Among 11 crystals of space group P-3m1 that contain nitrogen, which has a net spin moment per atom of 0.30 μB, within 0.02 μB? To find out, we calculated the net spin moment per atom of one candidate at a time with PBE in VASP. The following table lists the volume per atom of each candidate, taken from earlier calculations.

\begin{tabular}{lr}
\hline
candidate & volume per atom (Å³) \\
\hline
Zr3HfCr2N6 & 11.4 \\
Hf2TiCrN4 & 10.9 \\
Ti2CrN3 & 9.3 \\
Sc5NiN6 & 10.9 \\
ZrHfVN3 & 10.9 \\
Ti2CrWN4 & 9.6 \\
CrMoN2 & 9.2 \\
Hf4Cr2CN & 15.5 \\
CrWN2 & 9.3 \\
Hf4Cr2BN & 15.8 \\
Zr2CrCN2 & 11.3 \\
\hline
\end{tabular}

Earlier results for crystals of space group P-3m1 that contain nitrogen show that those with a larger volume per atom mostly have a larger net spin moment per atom. We use this to guide the choice of candidates. Starting with Hf4Cr2BN, we obtain a net spin moment per atom of 0.54 μB. This is above the target, so we turned to Zr3HfCr2N6, whose volume per atom of 11.4 Å³ is smaller. Its result is 0.41 μB. This is too high, so the next candidate should have a smaller volume per atom. We chose Ti2CrWN4, with a volume per atom of 9.6 Å³, which gives 0.26 μB. This is too low, so the next candidate should have a larger volume per atom. We chose Hf2TiCrN4, with a volume per atom of 10.9 Å³, which gives 0.30 μB. This crystal is the one we were looking for, and the search ends here.